The minimum direct gap of HfTi3O8 (Immm) as a function of biaxial strain in the (001) plane: locating a target value

The question is at which biaxial strain in the (001) plane the minimum direct gap of HfTi3O8 (Immm) reaches 4.03 eV, within 0.01 eV. We answer it with GLLB-SC calculations in GPAW 26.7.0. The calculations used structures that had first been relaxed with PBEsol. For this question, only the settings 0, +0.75, +1.5 and +2.25 % are open to us in the runs.

At 0 %, the first calculation gives 4.18 eV.

Because the opening run was made at an extreme setting and already gave a value that is too high, the search can only move in one direction. We continue with +1.5 %, which yields 4.09 eV.

A straight line through the last two runs reaches the target at about +2.50 %. The nearest available setting is +2.25 %, which gives 4.03 eV.

With 4.03 eV at +2.25 %, the target of 4.03 eV is reached. In total, three runs were needed.